Screening crystals of three elements for a chosen volume per atom

Which of 12 crystals of three elements has a volume per atom of 12.079 Å³, within 0.600 Å³? To answer this, the volume per atom was calculated one candidate at a time using MACE-MPA-0 in MACE 0.3.16.

The following table gives the mean atomic mass of each candidate, which was known before the search.

| candidate | mean atomic mass (u) |
|---|---|
| ZrHf2S6 (P-3m1) | 71.17 |
| TiGeO4 (I4_1md) | 30.75 |
| TaNbSe5 (P2/m) | 95.53 |
| La3YO6 (R-3) | 60.16 |
| In2Ni3Sn (P6/mmm) | 87.40 |
| NbRuSb (half-Heusler) | 105.25 |
| BiSbS3 (R3m) | 85.38 |
| CsRe2O6 (Fd-3m) | 66.81 |
| CdTiO3 (R32) | 41.65 |
| CdHg4S5 (I-4m2) | 107.51 |
| YAlP2 (P3m1) | 44.46 |
| CaZn3S4 (Amm2) | 45.56 |

Earlier results for crystals of three elements show that those with a higher mean atomic mass mostly also have a larger volume per atom, and this trend was used to guide the choice of candidates. The first candidate is ZrHf2S6, whose volume per atom comes out as 20.281 Å³. Because the last result is too high, TiGeO4 was taken next, as its mean atomic mass of 30.75 u is lower, and the calculation gives 10.213 Å³. A straight line through the last two results puts the target at a mean atomic mass of about 38.24 u. Of the remaining candidates, CdTiO3 comes closest with 41.65 u, and it gives 12.193 Å³. That is within the tolerance, which identifies this crystal as the one being searched for.